**Finding the biaxial strain in the (11-20) plane that gives AlIn3O6 (R3) the wanted minimum direct gap**

Using SIESTA with PBEsol, we search for the biaxial strain in the (11-20) plane at which the minimum direct gap of AlIn3O6 (R3) comes to 1.75 eV within 0.01 eV. The structures used here come from a prior relaxation with r2SCAN. Runs are only possible at the following settings: 0, +0.5, +1 and +1.5 %.

A first calculation at 0 % yields 1.79 eV. Next came +1 %, which gave 1.70 eV. It was chosen because the first run, made at the outermost setting, had produced a value that was too high, leaving only the settings on one side. From a linear estimate based on the last two runs, the target lies at about +0.44 %. Running at +0.5 %, the nearest available setting, yields 1.75 eV. With the result inside the tolerance around the target of 1.75 eV, the search is complete.